Calculations with r2SCAN, run in the unnamed plane-wave code, were set up to find the strain along [100] under uniaxial stress at which the volume per atom of AlGaAsP (Cm) reached 21.583 Å³, give or take 0.030 Å³. Only a fixed set of settings was available for the simulations: -1.5, 0, +1.5 and +3 %.

At -1.5 %, the starting point, the result was 21.409 Å³.

The value so far was too low. Since stretching a crystal usually gives it more volume, the next run used 0 %, which gave 21.581 Å³. That was close enough to 21.583 Å³, and the search ended after two runs.